Calculations with PET-MAD-S 1.6 in UPET, one candidate at a time, are used to find which of 10 crystals of three elements has a longitudinal speed of sound of 6.25 km/s, allowing 0.20 km/s.

The table below gathers the volume per atom of each candidate, taken from earlier calculations.

```
candidate	structure	volume per atom (Å³)
Zr5TiN6	C2/m	11.776
Nb2RuMo	P4/mmm	16.339
CsHg4As3	P4/mmm	28.913
In7Sb6As	R3m	33.983
Na4BrF3	Pm-3m	16.782
ScInTe2	R-3m	30.342
AlCu2Ag	P-3m1	13.949
CuPt2W	P4/mmm	14.462
Li6CdCl8	Fm-3m	18.548
Al5InN6	P4/mmm	9.158
```

Past results for crystals of three elements suggest that a larger volume per atom mostly comes with a lower longitudinal speed of sound. The search leans on that tendency when picking candidates.

The search starts with Zr5TiN6, which gives 7.52 km/s. Being too high, the result points towards a larger volume per atom, so Na4BrF3 is tried next. Its volume per atom is 16.782 Å³, and it yields 4.69 km/s. Following a straight line through the last two points leads to a volume per atom of about 14.023 Å³. The best match left is AlCu2Ag, with 13.949 Å³, and the calculation returns 4.77 km/s. After three runs, the search ends without a match. Judging by the results gathered so far and the rule that steered the search, the crystal we are looking for should have its volume per atom somewhere between 11.776 Å³ and 13.949 Å³, yet none of the candidates still untried falls in that window. The nearest result came from Zr5TiN6, at 7.52 km/s.